TiSn2S6 (P-3m1): biaxial strain in the (0001) plane required for a given effective electron mass

At which biaxial strain in the (0001) plane does the effective electron mass of TiSn2S6 (P-3m1) come to 1.02 mₑ, within 0.01 mₑ? This is determined by calculations with PBE+D3(BJ) in VASP. Runs can only be made at the following settings: -1.6, -0.8, 0 and +0.8 %.

A first run at 0 % gives a value of 0.95 mₑ. The result lies below the target. A second run at -0.8 % is made to find the direction and yields 0.94 mₑ. The step was in the wrong direction. A run at +0.8 %, on the other side, returns 1.02 mₑ. This is within tolerance of the target, and the search ends.

For reference, the following table gives every run made so far, in chronological order.

```
strain (%)	electron mass (mₑ)
0	0.95
-0.8	0.94
0.8	1.02
```